The aim is to find the pressure at which YNbO4 (P-4m2) has a lattice parameter a of 3.4855 Å, to within 0.0040 Å. I use r2SCAN in VASP. Available settings: 0, 5, 10, 15 and 20 GPa. Calculations at other settings are not possible.

I start at 0 GPa and obtain 3.5706 Å. So far the result is too high. Because pressure usually shortens the lattice parameters, the next run used 5 GPa. It gives 3.5472 Å.

Fitting a straight line to the last two runs, I expect the target near 18.2 GPa. The run at 20 GPa, the nearest option, gives 3.4881 Å. That is within the tolerance, so the search ends here.